For Mg (hcp), we search for the isotropic strain that brings the shortest interatomic distance to 3.185 Å, within 0.006 Å. Each run uses PBEsol in the unnamed code. Only the settings -3, -2, -1.5, -0.5, 0, +0.5, +1, +1.5, +2, +2.5 and +3 % are available for a run, and the search stays within them.

Starting at 0 %, we find 3.166 Å. The current result is too low. Since stretching the lattice lengthens the bonds, the next run moves to +1 %, which gives 3.198 Å.

A linear estimate from the last two runs puts the target near +0.59 %. We run the nearest available setting, +0.5 %, and obtain 3.182 Å. This lies within the tolerance, so the search stops after three runs.